# TiTa2NbC4 (Cm): choosing the biaxial strain in the (010) plane to reach a target mean nearest-neighbour distance

Using PBEsol in GPAW 26.7.0, we look for the biaxial strain in the (010) plane at which the mean nearest-neighbour distance of TiTa2NbC4 (Cm) equals 2.1360 Å to within 0.0070 Å. For this question the available settings are -3, -1.5, 0, +1.5 and +3 %. Intermediate values cannot be run.

We start at 0 % and obtain 2.1889 Å.

The result so far is too high, and stretching a crystal usually moves its atoms apart. On that basis the search continues with −3 %, which returns 2.1224 Å.

The runs at −3 % and 0 % fall on either side of the target. We therefore run at −1.5 %, between them, and get 2.1557 Å.

Settings −3 % and −1.5 % bracket the target of 2.1360 Å, but neither result lies within the tolerance, and there is no available setting between them. The best we can report is −3 %, which gave 2.1224 Å. Linear interpolation between the two places the target at about −2.4 %.